The gap between filled and empty levels of ZnSiO3 (Imm2) as a function of share of O replaced by N: search for the target value

For ZnSiO3 (Imm2), the share of O replaced by N giving a gap between filled and empty levels of 5.24 eV within 0.10 eV is located with PBEsol0 calculations in the unnamed code. The calculations were based on structures previously relaxed with r2SCAN. Only 0, 5.56, 8.33 and 16.67 % are supported as settings for new runs.

The calculation at 5.56 % yields 3.08 eV. Too low. A second run at 16.67 % is needed to establish the direction and gives 2.57 eV. The step was in the wrong direction. At 0 %, on the opposite side, 5.19 eV is obtained. This result lies within the tolerance of the target value, so no further runs were made.